Runs with LAK in VASP 6.6.1 determine at which shear strain between [100] and [010] the effective electron mass of HfO2 (Pca2_1) comes to 1.984 mₑ, within 0.007 mₑ. All calculations used structures relaxed earlier with PBEsol. No settings other than 0, +1.5, +3 and +4.5 % are available for runs.

The first run, at 0 %, gives 2.071 mₑ. Run one, at the limit of the range, gave too high a value, which leaves the settings on one side. Of these, +3 % is next and yields 1.984 mₑ. This meets the target within the tolerance. The search ends after two runs.